Which of 10 crystals of the NiAs type that contain tellurium has a volume per atom of 27.4 Å³, within 0.5 Å³? To find out, I calculated the volume per atom of the candidates one at a time with PET-OMAD-S in UPET. The known values of mean atomic mass for the candidates are these:

| candidate | mean atomic mass (u) |
|---|---|
| LuTe | 151 |
| GeTe | 100 |
| RhTe | 115 |
| TiTe | 88 |
| SbTe | 125 |
| PbTe | 167 |
| YTe | 108 |
| AsTe | 101 |
| NiTe | 93 |
| SnTe | 123 |

In earlier results for crystals of the NiAs type that contain tellurium, the mean atomic masses and volumes per atom mostly rise together, a higher mean atomic mass going with a larger volume per atom. I used this when choosing among the candidates.

For SbTe, the first candidate, the result was 29.2 Å³. Since this exceeds the target, I turned to a crystal with a lower mean atomic mass, namely YTe (108 u), and obtained 28.2 Å³. A linear estimate from the last two results gives a mean atomic mass of about 94 u. The closest remaining candidate is NiTe, with 93 u, which gave 17.9 Å³. On a straight line through the two latest results, the target corresponds to a mean atomic mass of about 107 u. Among the remaining crystals, AsTe is closest at 101 u. It gave 24.7 Å³. I regret that the search ended without finding a crystal that meets the requirement. By the rule that guided it and by the results obtained, the mean atomic mass of the wanted crystal should fall between 101 u and 108 u. No untried candidate lies in that interval. Of all the crystals computed, YTe came closest, with 28.2 Å³.